Which of 15 crystals of four elements comes to an effective electron mass of 0.37 mₑ, within 0.06 mₑ, was determined through successive HISS calculations in the unnamed code, one candidate per run. The crystal structures used in these calculations had previously been relaxed with HSE06.

For each candidate, the minimum direct gap had already been calculated. These values are as follows.

```
candidate           minimum direct gap (eV)
Al2Ga3SbP4 (R3m)                        1.1
BeAg2SnS4 (I-4)                         2.7
AlAgHg2S4 (I-42m)                       2.0
Y2ZnNiO6 (R-3)                          3.7
Ag2GeTeS2 (Imm2)                        1.4
Cd3Hg2SeS4 (I-4m2)                      1.4
ZnInAsSe (R3m)                          1.3
Cd2SiSnP4 (I-4)                         2.4
La2MgHfO6 (R-3)                         7.2
Mg2CdHgTe4 (P3m1)                       1.6
CdHg2Se2S (Cmc2_1)                      1.0
Zn2GaNO2 (Cmc2_1)                       3.4
Zn2Cd2SeS3 (R3m)                        2.6
GaAg2BS4 (I-4)                          3.5
ZnAlPS (R3m)                            3.6
```

For crystals of four elements, earlier calculations indicate that the effective electron mass is mostly larger where the minimum direct gap is larger. The search made use of this. The initial candidate, GaAg2BS4, has a calculated effective electron mass of 0.24 mₑ. The result lies below the target, and the search moves to a larger minimum direct gap. For Y2ZnNiO6 (3.7 eV) the calculation yields 1.47 mₑ. The result lies above the target, and the search moves to a smaller minimum direct gap. For ZnAlPS (3.6 eV) the calculation yields 0.35 mₑ. This crystal is therefore the one that was sought, and the search ended there.